# Finding the share of Cl replaced by Br at which LiCl (rock salt) reaches a set band gap

For LiCl (rock salt) I look for the share of Cl replaced by Br that brings the band gap to 6.4 eV, give or take 0.1 eV, using PBEsol in VASP. Runs are possible at 0, 25, 50, 75 and 100 % only, so I have to work with those points.

The first setting I try is 25 %. Result: 5.9 eV.

The value is below the target, but one point is not enough to know which way to go. At 0 % I get 6.4 eV. That is inside the tolerance, and I need no further runs.